Which of 12 crystals that contain tellurium has a formation energy of -0.4688 eV/atom, within 0.0200 eV/atom? Candidates were calculated one after another with PBEsol in the unnamed code.

For every candidate, the mean atomic mass is available beforehand, as listed below.

```
candidate    structure  mean atomic mass (u)
MgSn2Pb3Te6       C2/m                   137
Zn6Te4SeS        P-4m2                    84
Zn2TeSe           P3m1                    84
TlBiTe2           R-3m                   167
MgZnHgTe3         P3m1                   112
AlAgSiTe3Se         P1                    89
Zn6TeS5             C2                    57
GaTlTe2         I4/mcm                   132
Pb5Te4Se        I4/mmm                   163
MnCd3Te4         P-43m                   113
Cd4TeS3           R-3m                    84
YScAsTe             Cm                    84
```

For crystals that contain tellurium, earlier results indicate that the formation energy is mostly higher where the mean atomic mass is higher. This served as a guide in the search.

For AlAgSiTe3Se, the first candidate, the calculated formation energy is -0.2607 eV/atom. Next, Zn6Te4SeS was chosen for its lower mean atomic mass of 84 u, since the previous value was too high. It yields -0.4816 eV/atom. Since its value matches the target of -0.4688 eV/atom within the tolerance, this crystal is the one that was looked for.